We want to find the biaxial strain in the (10-10) plane at which the band gap of NaZr2BiO6 (R3) comes to 4.551 eV, to within 0.020 eV, and use HSE06@PBE calculations in GPAW for this purpose. The geometries entering these calculations come from an earlier relaxation with r2SCAN. We cannot choose the setting freely, because runs are possible only at -2, -1, 0, +1 and +2 %.

We start at 0 % and obtain 4.508 eV. The result is too low, but from one point we cannot yet see the direction. A second run at +2 % gives 4.721 eV.

Since the results at 0 % and +2 % bracket the target, we choose +1 %, which lies between them, and obtain 4.615 eV. At this point the target of 4.551 eV is bracketed by the neighbouring settings 0 % and +1 %, yet both results still miss the tolerance. The closest result belongs to 0 %, namely 4.508 eV. If we join the two results by a straight line, it crosses the target at about +0.4 %.